Task: find the biaxial strain in the (001) plane at which SiGe2Pb (P-4m2) has a strain normal to the plane of -0.5 % (tolerance 0.1 %). Method: PET-MAD-S 1.6, in UPET 0.3.1. Restriction: the setting is limited to -1, -0.5, +0.5 and +1 %.

First result, at -0.5 %, is 0.5 %. Result so far: too high. Known relation: a crystal that is stretched in a plane usually gets thinner across it. Next setting accordingly: +1 %. Value: -1.0 %. A straight line through the last two runs reaches the target at about +0.50 %. The nearest available setting is +0.5 %, which gives -0.5 %. This is within the tolerance, and the search ends.

All runs described above are listed below in the order in which they were made.

| strain (%) | normal strain (%) |
|---|---|
| -0.5 | 0.5 |
| 1 | -1.0 |
| 0.5 | -0.5 |